Task: find the pressure at which the lattice parameter b of ZrTa2N3 (C2/m) reaches 3.118 Å within 0.003 Å, using PET-MAD-S 1.6 calculations in UPET 0.3.1. Runs are possible only at 0, 2.5, 5 and 10 GPa.

The run at 0 GPa comes out at 3.140 Å.

Because pressure usually shortens the lattice parameters, a value that is too high calls for 5 GPa. Result: 3.120 Å. This meets the target: 5 GPa gives 3.120 Å, after two runs.